# Setting the lattice parameter a of CdAu2Pt2Ge (P-6m2) through the pressure

For CdAu2Pt2Ge (P-6m2), I look for the pressure at which the lattice parameter a comes to 4.6134 Å, within 0.0020 Å, using PBE in SIESTA. The available runs cover 0, 1.5, 3 and 4.5 GPa, with nothing in between.

My first run is at 0 GPa. It gives 4.6424 Å. So far the value comes out too high. I choose 1.5 GPa next because pressure usually shortens the lattice parameters, and it gives 4.6255 Å.

Going by a straight line through the last two points, the target lies at about 2.6 GPa. So I take 3 GPa, the nearest setting, which gives 4.6120 Å. This meets the target 4.6134 Å within the tolerance, so no further runs are needed.